The question is which of 10 crystals that contain zirconium has a formation energy of -3.322 eV/atom, within 0.100 eV/atom. The formation energy is calculated with PBE in GPAW, one candidate after the other.

The table lists the mean nearest-neighbour distance of each candidate from earlier calculations.

| candidate | mean nearest-neighbour distance (Å) |
|---|---|
| ZrTiSiGe (Pm) | 2.596 |
| CaZrIn3Sn3 (P4mm) | 3.206 |
| ZrNb3Mo2N6 (P3m1) | 2.211 |
| Zr3NbSi2Ge2 (Pm) | 2.631 |
| ZrSiGe (Fdd2) | 2.706 |
| ZrNb2C (P6_3/mmc) | 2.427 |
| SrZrO3 (Amm2) | 2.172 |
| ZrTi3Si3Ge (Pm) | 2.546 |
| ZrTiC (R3m) | 2.185 |
| Ba3Zr2TiO9 (P-3m1) | 2.224 |

For crystals that contain zirconium, earlier results link the two properties. Those with a larger mean nearest-neighbour distance mostly have a higher formation energy. The next candidate is chosen on this basis.

Candidate 1 is ZrSiGe, with a result of -0.549 eV/atom. This is too high. So a crystal with a smaller mean nearest-neighbour distance is next: SrZrO3, with 2.172 Å. It gives -3.264 eV/atom. The search is complete. This is the crystal it was looking for.